### Biaxial strain in the (001) plane as a control parameter for the Fermi velocity of NbC (rock salt)

Aim of this experiment: find the biaxial strain in the (001) plane that brings the Fermi velocity of NbC (rock salt) to 8.19 ×10⁵ m/s (tolerance 0.02 ×10⁵ m/s). Method: PBEsol+SOC, as implemented in Elk. Structural relaxation was done beforehand, with PBEsol. In this protocol, the allowed settings are fixed to 0, +1, +2 and +3 %. Intermediate settings cannot be run.

Run 1 is made at +3 %. Result: 7.79 ×10⁵ m/s. Because the opening run was made at an extreme setting and already gave a value that is too low, the search can only move in one direction. We continue with +2 %, which yields 7.93 ×10⁵ m/s. Drawing a straight line through the last two results, we expect the target near +0.1 %. The closest setting we can use is 0 %. It gives 8.20 ×10⁵ m/s. The target is reached within the tolerance after three runs, and the search is complete.